A band gap of 3.115 eV, within 0.009 eV, was sought for Sr2TiSnO6 (P4mm) by varying the biaxial strain in the (001) plane. All runs were performed with LDA in GPAW 26.7.0. Only the values 0, +0.75, +1.5 and +2.25 % can be sampled in the calculations.

Initially, a value of 2.938 eV was obtained at +2.25 %.

Since the first run, at the outermost setting, gave too low a value, only one direction was left open. Accordingly, +0.75 % was examined next, and 3.068 eV was obtained.

According to a straight line through the two latest results, the target lies at about +0.21 %. At 0 %, the nearest possible setting, 3.113 eV was obtained.

The target of 3.115 eV was thus met within the tolerance, and no further runs were made.